The aim is to find which of 11 crystals that contain cadmium has a volume per atom of 18.4 Å³, within 0.7 Å³. The volume per atom is calculated with PBEsol in VASP 6.6.1, one candidate at a time.

Known values of the mean atomic mass for the candidates:

| candidate | structure | mean atomic mass (u) |
|---|---|---|
| Na2CdSe2 | Ibam | 63.3 |
| ZnBe2CdTe4 | Cm | 88.3 |
| MgCdS2 | R-3m | 50.2 |
| Sc2ZnCd | Heusler | 66.9 |
| Cd2ReC2 | Imm2 | 87.0 |
| MgCdHgTe3 | C222 | 120.0 |
| ZnBe2CdO4 | Pm | 32.5 |
| MnCdB4H16 | Cmm2 | 10.3 |
| Cd2Au3Pd2Si3 | P2/m | 111.3 |
| ZnCd3O4 | Pmm2 | 58.3 |
| CdPbO3 | cubic perovskite | 73.5 |

For crystals that contain cadmium, earlier results show mean atomic masses and volumes per atom rising together in most cases, and the choice of candidates follows this. The search begins with Na2CdSe2, at 25.8 Å³. The result is too high. Next is ZnBe2CdO4, whose mean atomic mass is lower (32.5 u), giving 9.8 Å³. A linear estimate from the last two results gives a mean atomic mass of about 49.1 u. The closest remaining candidate, MgCdS2 at 50.2 u, yields 18.6 Å³. This lies within tolerance, so this crystal is the one sought.